### Finding the pressure that gives SrSiO3 (cubic perovskite) a set minimum direct gap

The task: find the pressure that gives SrSiO3 (cubic perovskite) a minimum direct gap of 4.59 eV, within 0.04 eV. We calculate with PBEsol in the unnamed plane-wave code. We can run the calculation only at 0, 5, 10 and 15 GPa.

Run one uses 5 GPa and yields 4.00 eV. Too low. To find the direction we need a second point. At 0 GPa the result is 3.68 eV. A straight line through the last two runs reaches the target at about 14.2 GPa. The nearest available setting is 15 GPa. It gives 4.56 eV. We are within the tolerance now, and the search stops after three runs.